## Strain along [110] under uniaxial stress needed to reach a target volume per atom in BeSnAs2 (I-42d)

The task is to find the strain along [110] under uniaxial stress at which BeSnAs2 (I-42d) has a volume per atom of 21.21 Å³, to within 0.01 Å³. The calculations use PET-OMAD-S+D3(BJ) in UPET. Keep in mind that runs exist only for -0.5, 0, +0.5 and +1 %, so the answer must be one of these settings.

The first run, at 0 %, gives 21.17 Å³. Because stretching a crystal usually gives it more volume, a result that is too low tells us which side to search on. The next run uses +0.5 % and gives 21.21 Å³. The value is within the tolerance, which completes the search after two runs.